### Setting the strain normal to the plane of HfTiPb2O6 (Pmm2) by biaxial strain in the (001) plane

Calculations with MACE-MPA-0 in MACE 0.3.16 were run to find the biaxial strain in the (001) plane that brings the strain normal to the plane of HfTiPb2O6 (Pmm2) to 3.48 %, within 0.30 %. For this search, the permitted settings are -1.6, -0.8, +0.8 and +1.6 % and no others.

The first run, at +1.6 %, gives -1.96 %. Because a crystal that is stretched in a plane usually gets thinner across it, a value that is too low calls for a move toward +0.8 %. The run there gives -1.08 %. Still short of the target after a step in the right direction, the search moves on to -0.8 %, which gives 1.48 %. A straight line through the last two runs reaches the target at about -2.05 %. The nearest available setting is -1.6 %, which gives 3.66 %. With this, the search is complete after four runs.

Below, the runs appear in the sequence in which they were carried out.

| strain (%) | normal strain (%) |
|---|---|
| 1.6 | -1.96 |
| 0.8 | -1.08 |
| -0.8 | 1.48 |
| -1.6 | 3.66 |